Question: at which strain along [110] under uniaxial stress does the volume per atom of ZrC (rock salt) reach 13.32 Å³, within 0.02 Å³? Answered with r2SCAN calculations in the unnamed code. Runs are limited to -1.5, 0, +1.5 and +3 %.

Initial setting 0 % gives 13.07 Å³. Current value: too low. It is known that stretching a crystal usually gives it more volume. This points to +1.5 % as the next setting, and it gives 13.19 Å³. The last two points put the target near +3.1 % on a straight line. Run at +3 %, the nearest available, gives 13.31 Å³. This is within the tolerance, so the search ends.